The aim is to identify the pressure for which the lattice parameter c of Hf3Ru3BiAsP (P-6) equals 3.8614 Å to within 0.0030 Å. This is addressed by calculations with VASP at the PBEsol level. The settings accessible to the calculations are restricted to 0, 2.5, 5 and 10 GPa.

A first run at 10 GPa gives 3.8310 Å.

It is known that pressure usually shortens the lattice parameters. With the value so far too low, 5 GPa was therefore calculated next, giving 3.8597 Å. This is within the tolerance of the target, 3.8614 Å, and the search was ended after two runs.